Which of 13 films that contain germanium has a surface energy of 1.51 J/m², within 0.05 J/m²? To find out, we run MACE-MPA-0+D3(BJ) calculations in MACE 0.3.16, one candidate per run.

Here is the mean nearest-neighbour distance for every candidate, taken from earlier calculations:

| candidate | crystal structure | film | mean nearest-neighbour distance (Å) |
|---|---|---|---|
| TiGeO4(010) | Cmmm | 9.6 Å | 1.88 |
| Cs2GeI6(111) | Fm-3m | 19.6 Å | 3.07 |
| Ge3N4(0001) | P6_3/m | 6.2 Å | 1.79 |
| Al2SiGeO7(010) | Cm | 7.8 Å | 1.73 |
| SiGeN2O(010) | Cc | 11.2 Å | 1.69 |
| Mg4SiGe(101) | P4/mmm | 10.9 Å | 2.68 |
| SiGe2Sn3C6(010) | Cm | 5.1 Å | 1.86 |
| Si3Ge6SnPb2(10-10) | P31m | 6.2 Å | 2.47 |
| GeO2(001) | P4_12_12 | 9.0 Å | 1.73 |
| NaGeNO(100) | Pca2_1 | 5.6 Å | 1.86 |
| Ge2N2O(010) | Cmc2_1 | 5.8 Å | 1.77 |
| Li2GeO3(100) | Cmc2_1 | 14.4 Å | 1.81 |
| TiNiGe(001) | Pnma | 10.6 Å | 2.43 |

Because earlier results for films that contain germanium show a larger mean nearest-neighbour distance mostly paired with a lower surface energy, the mean nearest-neighbour distance guides which candidate to try.

First up is Ge2N2O(010), at 1.64 J/m². The value is too high. A crystal with a larger mean nearest-neighbour distance is taken next, SiGe2Sn3C6(010) (1.86 Å), and gives 1.54 J/m². So the search ends at SiGe2Sn3C6(010), with 1.54 J/m², after two runs.